The aim here is to find the biaxial strain in the (001) plane at which the minimum optical phonon frequency of FeNi (P4/mmm) reaches 397 cm⁻¹, to within 2 cm⁻¹. This was done with calculations using EAM in LAMMPS 22 Jul 2025. Because the available runs cover just -2, -1, 0, +1 and +2 %, the question can only be answered to the resolution of these settings.

The search began with a run at 0 %, giving 376 cm⁻¹. The value is below the target, but with only one result the direction is unclear, so I tried +1 % next, which gives 387 cm⁻¹. A linear estimate based on the last two runs gives about +1.9 %. The nearest available setting is +2 %, and there the result is 398 cm⁻¹. This is within the tolerance, so the search ended here.